Goal: a band gap of 0.944 eV for AlP (zinc blende), within 0.010 eV, set by thickness of a film with (110) faces. All runs are PBEsol calculations in VASP. Calculations can be set up at 5.8, 9.7, 13.6 and 17.4 Å and at no other settings.

Run 1 is at 5.8 Å: 0.334 eV. The opening run at the end of the available range fell short of the target. With one side excluded, 13.6 Å is tried next. It gives 0.939 eV. That meets the target within the tolerance. The search stops here after two runs.